The mean nearest-neighbour distance of AlRu (CsCl type) depends on the thickness of a film with (110) faces. The aim is a value of 2.5766 Å, within 0.0006 Å. The runs use PBE in VASP 6.6.1. Calculations are available only at 4.2, 6.4, 8.5 and 10.6 Å.

A first calculation at 8.5 Å yields 2.5888 Å. The value so far is above the target. The direction of change is not yet known. A second run at 6.4 Å gives 2.5814 Å. The last step brought the value closer but not close enough. The search continues to 4.2 Å. The result is 2.5766 Å. This is within the tolerance. The search ends here.